A search was undertaken among 15 crystals of space group Pm that contain nitrogen for a band gap of 2.784 eV, within 0.100 eV. Candidates are treated individually, with LAK in VASP 6.6.1. Prior to these calculations, the crystal structures had been relaxed with PBE. Each candidate's mean atomic mass, known beforehand, is given in the following table.

| candidate | mean atomic mass (u) |
|---|---|
| SiGeSn2C2N8 | 33.9 |
| GaIn3N4 | 58.8 |
| Si3GeSn2N8 | 36.2 |
| GeSn2C3N8 | 32.7 |
| Ga3AlN4 | 36.5 |
| Hf5GeN8 | 76.9 |
| Al2InBN4 | 29.5 |
| YAl2BN4 | 26.2 |
| ZrHf3Ti2N6 | 67.2 |
| V3Sb3N8 | 45.0 |
| Sc2AlGaN4 | 30.3 |
| Ga3BSb4N8 | 51.2 |
| Si2GeSn2CN8 | 35.0 |
| Ga3In4BN8 | 49.5 |
| Si2Ge3SnN8 | 36.1 |

Within crystals of space group Pm that contain nitrogen, earlier results suggest that the band gap is mostly smaller where the mean atomic mass is higher. The candidates are chosen with this in mind.

1. The search started from Ga3In4BN8, for which the calculated band gap is 0.882 eV.
2. Since the value falls short of the target, the next candidate was chosen with a lower mean atomic mass. This is YAl2BN4, at 26.2 u, and the result was 2.696 eV.

This identifies the crystal sought, and no further candidates need to be examined.